# Exercise: finding a wanted effective electron mass among crystals of space group Fm-3m

We are given 15 crystals of space group Fm-3m. We look for one whose effective electron mass equals 0.20 mₑ to within 0.03 mₑ. Each candidate is calculated separately with PBE in ABINIT 10.8.3.

The table lists the minimum direct gap of each candidate. These values come from earlier calculations.

\begin{tabular}{lr}
\hline
candidate & minimum direct gap (eV) \\
\hline
Rb2SnBr6 & 1.2 \\
K2PtBr6 & 1.2 \\
NaSbF6 & 4.9 \\
Ba2TiSnO6 & 2.7 \\
Rb2ScAgBr6 & 2.9 \\
K2SeBr6 & 2.0 \\
SbF3 & 3.4 \\
BaCaZr2O6 & 3.2 \\
Na2YAuCl6 & 2.3 \\
SrSn2PbO6 & 1.0 \\
BiF3 & 4.1 \\
YF3 & 6.1 \\
Cs2SnBr6 & 1.4 \\
Tl2SnCl6 & 2.4 \\
Sr2GaSbO6 & 0.8 \\
\hline
\end{tabular}

For crystals of space group Fm-3m, earlier results link the minimum direct gap to the effective electron mass. A larger minimum direct gap mostly comes with a larger effective electron mass. The search follows this trend.

A first calculation for BiF3 yields an effective electron mass of 0.55 mₑ. That value is too high. A smaller minimum direct gap should help, so we try Cs2SnBr6 (1.4 eV). The result is 0.46 mₑ. The result exceeds the target. The next candidate should have a smaller minimum direct gap. We take Sr2GaSbO6, whose minimum direct gap is 0.8 eV, and obtain 0.17 mₑ. This is within the tolerance. So this crystal is the one we were looking for.